**Search among crystals of space group Immm for a specified mean nearest-neighbour distance**

Among 13 crystals of space group Immm, a crystal with a mean nearest-neighbour distance of 2.35 Å (tolerance 0.03 Å) is sought. Candidates are calculated one after the other with SevenNet-l3i5 using SevenNet 0.13.0.

Each candidate is listed with its mean atomic mass, which is known beforehand.

| candidate | mean atomic mass (u) |
|---|---|
| Ti3WO8 | 38 |
| Ba2CuO3 | 64 |
| AlMo3 | 79 |
| NiRu2Si6 | 48 |
| Zr4TiO10 | 38 |
| Hf3WO8 | 71 |
| Sr2PdSe3 | 86 |
| Mg2ZnO3 | 27 |
| Sr2PdO3 | 55 |
| Sr2PdS3 | 63 |
| Hf2SiSnO8 | 53 |
| VNi2 | 56 |
| AlFeF5 | 25 |

Earlier results for crystals of space group Immm show that a higher mean atomic mass mostly goes with a larger mean nearest-neighbour distance. This is used to guide the choice of candidates. The first crystal calculated is VNi2, with a mean nearest-neighbour distance of 2.52 Å. The value exceeds the target. Next, NiRu2Si6 is chosen for its lower mean atomic mass (48 u), and 2.34 Å is obtained. The target, 2.35 Å, is met by this crystal, which is therefore the one sought.